Finding a target density among crystals that contain iron

In this exercise I search 8 crystals that contain iron for a density of 3.5 g/cm³, within 0.3 g/cm³, calculating one candidate at a time with SevenNet-0 in SevenNet 0.13.0.

The mean atomic mass of each candidate is already known and listed below.

| candidate | mean atomic mass (u) |
|---|---|
| HfFePb (P-62m) | 147 |
| BaFe2P2 (I4/mmm) | 62 |
| FeAuSe2 (R3m) | 103 |
| Fe2Co3Pt (Cmmm) | 81 |
| BaCaFeH6 (F-43m) | 27 |
| FeCoNi2Si8 (Cm) | 38 |
| Fe3Co3Ni4 (P4mm) | 58 |
| FePd (R-3m) | 81 |

I choose the candidates using a trend from earlier results: among crystals that contain iron, the density is mostly higher where the mean atomic mass is higher. Starting with FeCoNi2Si8, I find 4.8 g/cm³. Since the value is too high, I move to BaCaFeH6, whose mean atomic mass is lower at 27 u. The result is 3.7 g/cm³. So this crystal is the one I wanted, and I stop here.